# Choosing the biaxial strain in the (001) plane for a target in-plane stress in TiV4Si3 (I4/mcm)

The task is to find the biaxial strain in the (001) plane at which the in-plane stress of TiV4Si3 (I4/mcm) reaches -6.3 GPa, within 1.0 GPa. We answer this with r2SCAN calculations in the unnamed code. Runs can only be done at the following settings: -3, -1.5, +1.5 and +3 %.

The first setting is +3 %, which gives 11.7 GPa. The result so far is too high. Since more stretching needs more tensile stress, the next run uses +1.5 %, which gives 6.2 GPa. A linear estimate from the last two runs points to about -1.9 %. We take -1.5 %, the closest available setting, and get -6.8 GPa. That falls within the tolerance, so the search is finished.